Among 12 crystals that contain germanium, one with a density within 0.200 g/cm³ of 3.410 g/cm³ is sought. Calculations with rigid-ion Morse in LAMMPS 22 Jul 2025 are run for one candidate at a time.

The mean atomic mass is already known for every candidate and is listed below.

```
candidate	mean atomic mass (u)
Si3GeO8 (P3)	23.7
GeSnO4 (Pnc2)	42.6
GeO2 (Pccn)	34.9
Mg3ZnGe4O12 (C2)	31.0
TiGeO4 (P-6m2)	30.7
Li4SiGeO6 (Cm)	18.7
Zr2SiGeO8 (I-4)	34.3
MgZnGe2O6 (Cm)	33.1
Ba2GeSnO6 (P4/mmm)	56.2
Ti3GeO8 (Cmmm)	28.7
Si6GeSnO16 (Fmmm)	25.7
Ba2SiGeO6 (Fm-3m)	47.1
```

Among crystals that contain germanium, a higher mean atomic mass has mostly gone with a higher density in earlier results, and the search uses this as a guide.

The first candidate is TiGeO4, and its density comes out as 2.320 g/cm³.

Since the value is below the target, a candidate with a higher mean atomic mass is chosen: GeO2, at 34.9 u. Its result is 3.418 g/cm³.

The search ends here, since this crystal meets the target of 3.410 g/cm³.